The question is at which biaxial strain in the (0001) plane the mean nearest-neighbour distance of Na3Sb (P6_3/mmc) reaches 3.0766 Å, within 0.0020 Å. Calculations with PBE+D3(BJ) in the unnamed code answer it. Runs can be carried out at -1.5, -0.75, 0, +0.75 and +1.5 % and at no other settings.

At 0 %, the first run gives 3.0688 Å. The last value was too low. It is known that stretching a crystal usually moves its atoms apart. We therefore try +1.5 %. With this setting the result is 3.0871 Å.

A linear estimate from the last two runs puts the target near +0.64 %. The closest setting that can be used is +0.75 %. The run there gives 3.0778 Å. This is within the tolerance of the target. The search stops here.

Here is the complete list of runs described above. They appear in the order in which they were carried out.

```
strain (%)  mean nearest-neighbour distance (Å)
0                                        3.0688
1.5                                      3.0871
0.75                                     3.0778
```